Goal: find the biaxial strain in the (0001) plane at which the mean nearest-neighbour distance of ScIn3Fe2S8 (R-3m) equals 2.4224 Å to within 0.0010 Å. Method: PBE calculations in VASP. The available settings are -0.75, 0, +0.75 and +1.5 %. Values between them cannot be run.

Starting at 0 %, the calculation gives 2.4156 Å. At this point the result is too low. It is known that stretching a crystal usually moves its atoms apart. Applying this, the next setting is +1.5 %, and the run gives 2.4304 Å. A linear estimate from the last two runs puts the target near +0.69 %. We use the closest available setting, +0.75 %. It gives 2.4229 Å. This result is within the tolerance, and the search ends after three runs.